Matching a target maximum zone-centre phonon frequency without LO shift within crystals that contain tin

The question is which of 9 crystals that contain tin has a maximum zone-centre phonon frequency without LO shift of 313.24 cm⁻¹, within 10.00 cm⁻¹. The maximum zone-centre phonon frequency without LO shift is calculated with LDA in SIESTA 5.4.2, one candidate at a time. The table below lists the volume per atom for each candidate, taken from earlier calculations.

```
candidate,structure,volume per atom (Å³)
LiSn2As2,R-3m,22.49
TiSnBr6,Fm-3m,37.92
PtSnTe4,P-3m1,26.85
Cd2Sn2Se3S,R3m,23.52
Cs2SnI5Br,I4mm,37.62
Ge2Sn3C,I-4m2,23.73
SnSe,P4/nmm,26.17
HfSnSO,P3m1,17.49
SnTe2,Fd-3m,30.00
```

The choice is guided by earlier results for crystals that contain tin, in which the maximum zone-centre phonon frequency without LO shift mostly falls as the volume per atom rises.

First to be calculated is PtSnTe4, which comes out at 169.21 cm⁻¹.

As the result is too low, the search moves to a smaller volume per atom and takes HfSnSO (17.49 Å³), which comes out at 435.97 cm⁻¹.

A linear estimate through the previous two points places the target at a volume per atom near 21.80 Å³. Of the untried candidates, LiSn2As2 with 22.49 Å³ lies closest and comes out at 264.32 cm⁻¹.

After three runs, the closest result remains that of LiSn2As2, at 264.32 cm⁻¹. The search rule and the values obtained so far indicate that the wanted crystal has a volume per atom between 17.49 Å³ and 22.49 Å³, and as no untried candidate lies in that range, the search ends without a match.